## Selecting among crystals of space group R3 a crystal with a prescribed band gap

From 12 crystals of space group R3, a crystal is to be identified whose band gap is 3.17 eV, within 0.10 eV. The band gap is obtained one candidate at a time from PBEsol calculations in VASP 6.6.1. Earlier calculations give the following values of formation energy for the candidates.

```
candidate	formation energy (eV/atom)
Li2TaPO6	-2.4419
NaLiZrMoO6	-2.4943
Y2AlGa3In2O12	-2.3710
Ti3Nb3SnSb	-0.3402
LaSc2InO6	-2.9869
TiZn2GeO6	-2.0469
NiPt3Si4	-0.4612
TiMn2SnO6	-2.0065
LiTa2HO6	-2.2963
InCo4Ge3	-0.1530
FeNiBi2O6	-1.1812
Sc3In3WO12	-2.5615
```

The choice is guided by earlier results for crystals of space group R3: where the formation energy is higher, the band gap mostly takes a smaller value.

1. The first candidate is Ti3Nb3SnSb, whose band gap comes out as 0.00 eV.
2. The result lies below the target. The next choice is therefore Y2AlGa3In2O12, whose formation energy of -2.3710 eV/atom is lower. Its result is 2.62 eV.
3. The last two results suggest, by a linear estimate, a formation energy of about -2.7973 eV/atom. LaSc2InO6 is closest among those left, at -2.9869 eV/atom. It yields 3.16 eV.

As this agrees with the target value of 3.17 eV within the tolerance, this crystal is the one sought.